To find the biaxial strain in the (110) plane that brings the strain normal to the plane of Sr2SnO4 (I4/mmm) to -0.661 % (tolerance 0.100 %), we ran a series of PET-OMAD-S calculations in UPET. Within this study, runs can be made at -1.6, -0.8, +0.8 and +1.6 % and at no other setting.

Starting from -0.8 %, we obtain 0.676 %. At this stage the result was too high. It is known that a crystal that is stretched in a plane usually gets thinner across it, so +1.6 % was chosen next, giving -1.301 %. Linear estimation from the last two results places the target near +0.82 %, so we ran +0.8 %, which yields -0.663 %. No further settings were tried, as this value falls within the tolerance. The search thus required three runs.